### Finding a crystal with a set elastic constant C11 among crystals that contain aluminium

The search covers 9 crystals that contain aluminium, looking for an elastic constant C11 of 75 GPa within 6 GPa. I calculated the elastic constant C11 for one candidate at a time, with PET-OMAD-S in UPET.

The table below lists the formation energy for each candidate, as known from earlier calculations.

| candidate | structure | formation energy (eV/atom) |
|---|---|---|
| TaAl2Ru | I4/mmm | -0.225 |
| Al3InAs4 | P-43m | -0.363 |
| BaAlSi | P-6m2 | -0.391 |
| AlIn4Sb5 | R3m | -0.075 |
| AlGa2N3 | P3m1 | -0.902 |
| Al2InSb3 | P3m1 | -0.092 |
| TiAlAu2 | Heusler | -0.479 |
| Al3InP4 | I-42m | -0.474 |
| Al3InBAs5 | R3m | -0.138 |

The choice is guided by earlier results for crystals that contain aluminium: in those, a higher formation energy mostly came with a lower elastic constant C11.

I started with TaAl2Ru, which gives 232 GPa. The result is above the target. I therefore moved to a crystal with a higher formation energy, namely AlIn4Sb5 (-0.075 eV/atom), which gives 73 GPa. This is close enough to the target of 75 GPa, so the search ends here, after two runs.